# On the pressure required for a given minimum direct gap of SiO2 (rutile)

The question considered here is which pressure gives SiO2 (rutile) a minimum direct gap of 5.63 eV, to within 0.04 eV. It is answered with PBEsol calculations carried out in FLEUR MaX-R8.1. The set of settings at which calculations were possible is limited to 0, 4, 8 and 16 GPa.

The search begins at 4 GPa, where the value obtained is 5.55 eV. Being too low, the first value calls for a second run, since the appropriate direction cannot be inferred from one result. At 0 GPa, the value is 5.34 eV.

The change took the value further from the target. Reversing direction, a run at 8 GPa gives 5.75 eV. Between the adjacent settings 4 GPa and 8 GPa the result passes the target of 5.63 eV, but neither lies within the tolerance. The nearest result is that of 4 GPa, namely 5.55 eV. By linear interpolation, the target would be reached at about 5.6 GPa.